**Screening crystals of space group Cmcm that contain tellurium for a wanted formation energy**

Which of 12 crystals of space group Cmcm that contain tellurium has a formation energy of -0.64 eV/atom, within 0.04 eV/atom? To answer this, candidates are calculated one after another with PBEsol in the unnamed plane-wave code. Values of volume per atom from earlier calculations are collected for all candidates in the following table.

| candidate | volume per atom (Å³) |
|---|---|
| SrMnTeO | 22.4 |
| Cs2PbTe3 | 44.4 |
| SrCoTeO | 20.7 |
| SrZnTeO | 23.9 |
| SrCuTeO | 22.3 |
| BaTe2O6 | 14.6 |
| CaTeO4 | 15.2 |
| SrFeTeO | 21.6 |
| Pb3Te2S | 31.0 |
| SrNiTeO | 20.7 |
| SrTe2O6 | 14.1 |
| Zr3Te2Se | 21.9 |

For crystals of space group Cmcm that contain tellurium, earlier results show that a larger volume per atom mostly goes with a higher formation energy, and the choice of candidates followed this trend.

The first candidate is SrCuTeO, and its formation energy comes out as -1.10 eV/atom. Since the value is too low, the next candidate is SrZnTeO, with a larger volume per atom of 23.9 Å³. Its result is -1.38 eV/atom. Against the rule of thumb, SrZnTeO gives a result further from the target. The volume per atom alone therefore does not decide the outcome, and the search goes on. Since the value is too low, the next candidate is Cs2PbTe3, with a larger volume per atom of 44.4 Å³. Its result is -0.66 eV/atom. The result matches the target of -0.64 eV/atom within the tolerance, so this crystal is the one sought.